## Which biaxial strain in the (001) plane puts the volume per atom of ZnCdTeSe (Pmm2) where I want it

I am searching for the biaxial strain in the (001) plane that brings the volume per atom of ZnCdTeSe (Pmm2) to 28.53 Å³, within 0.03 Å³. Each run is a PBEsol calculation in Quantum ESPRESSO 7.5. The settings open to me are 0, +1, +2 and +3 %, and nothing else.

Run 1 at 0 %: 28.00 Å³. Result is too low. From physics, stretching a crystal usually gives it more volume. Next I ran +2 %, and it gave 28.36 Å³. By a straight line through the last two results, the target lies at about +2.9 %. I ran the nearest setting, +3 %, and got 28.52 Å³. This is within tolerance, so the search ends after three runs.

I list every run so far below, in the order in which it was made.

| strain (%) | volume per atom (Å³) |
|---|---|
| 0 | 28.00 |
| 2 | 28.36 |
| 3 | 28.52 |